## Share of Al replaced by Ga needed for a given mean nearest-neighbour distance in AlBPN (P-6m2)

Question: at which share of Al replaced by Ga does the mean nearest-neighbour distance of AlBPN (P-6m2) reach 1.8270 Å, within 0.0010 Å? Calculations with PBE+D3(BJ) in Quantum ESPRESSO answer it. Only the settings 0, 33.3, 66.7 and 100 % are available for runs.

The search starts at 66.7 %, which gives 1.8305 Å. The value is above the target, but one run cannot show the direction. At 100 % the result is 1.8476 Å. Wrong direction. Going to the other side, to 33.3 %, gives 1.8270 Å. The result is close enough to 1.8270 Å, and the search is complete after three runs.